### Biaxial strain in the (001) plane as a control on the strain normal to the plane of ZnCdFeNi (Pmm2)

The task: find the biaxial strain in the (001) plane at which ZnCdFeNi (Pmm2) has a strain normal to the plane of 2.89 %, within 0.30 %. We calculate with PBE in VASP. We restrict the search to -2.4, -1.2, +1.2 and +2.4 %, since these are the only settings at which a run is possible.

We begin at +1.2 %, which gives -1.33 %. The value so far is too low. Since a crystal that is stretched in a plane usually gets thinner across it, we move to -1.2 %, which gives 1.48 %. A linear estimate from the last two runs points to about -2.4 %. We run at -2.4 %, the closest setting we have, and get 3.08 %. We are now within the tolerance, so no further run is needed. The search takes three runs in total.